This search looked for a bulk modulus of 130 GPa, within 4 GPa, among 14 crystals that contain zirconium. The bulk modulus was computed candidate by candidate with PET-MAD-S 1.6 in UPET.

Values of mean nearest-neighbour distance for all candidates were available from earlier calculations and are tabulated below.

```
candidate           mean nearest-neighbour distance (Å)
Zr2HfTi2N5 (R-3m)                                2.2043
Zr4GeAs7 (Pm)                                    2.7293
Zr2VN3 (P-6m2)                                   2.2220
ZrTi2N3 (P2/m)                                   2.1617
ZrTaCN (P4/mmm)                                  2.2599
ZrW3O8 (P1)                                      2.0152
ZrTi3Si3Ge (Pm)                                  2.5256
ZrTaNb4N6 (P3m1)                                 2.2066
ZrHf2C2N (I4mm)                                  2.2944
Zr3VRu3Si2 (P-62m)                               2.5988
ZrHfC2 (P4/mmm)                                  2.3387
ScZrN2 (R-3m)                                    2.2707
Zr2TiN3 (C2/m)                                   2.2105
ZrTaGe2 (Pmmm)                                   2.6971
```

The search drew on earlier results for crystals that contain zirconium, in which a larger mean nearest-neighbour distance mostly coincided with a lower bulk modulus. The first candidate was ScZrN2, with a calculated bulk modulus of 212 GPa. Too high. A larger mean nearest-neighbour distance was sought, and ZrTaGe2, at 2.6971 Å, gave 130 GPa. With this result inside the tolerance, the crystal was identified and no further candidates were examined. The search used two runs.